Question: which of 8 crystals with the wurtzite structure has a maximum zone-centre phonon frequency without LO shift of 188.7 cm⁻¹, within 10.0 cm⁻¹? The maximum zone-centre phonon frequency without LO shift is calculated with PBE+D3(BJ) in CP2K 2026.2, one candidate at a time. The bulk modulus of each candidate is known from earlier calculations and listed below.

\begin{tabular}{lr}
\hline
candidate & bulk modulus (GPa) \\
\hline
InSb & 41 \\
InN & 127 \\
ZnTe & 50 \\
ZnS & 76 \\
CdS & 58 \\
ZnO & 134 \\
CdSe & 50 \\
ZnSe & 63 \\
\hline
\end{tabular}

For crystals with the wurtzite structure, a higher bulk modulus has mostly gone with a higher maximum zone-centre phonon frequency without LO shift in earlier results, and the choice follows this.

Starting with InN, the calculation gives 553.6 cm⁻¹.

The value exceeds the target, so the choice moves to a lower bulk modulus. ZnTe (50 GPa) gives 187.8 cm⁻¹.

With this result the target 188.7 cm⁻¹ is met, and this crystal is the answer.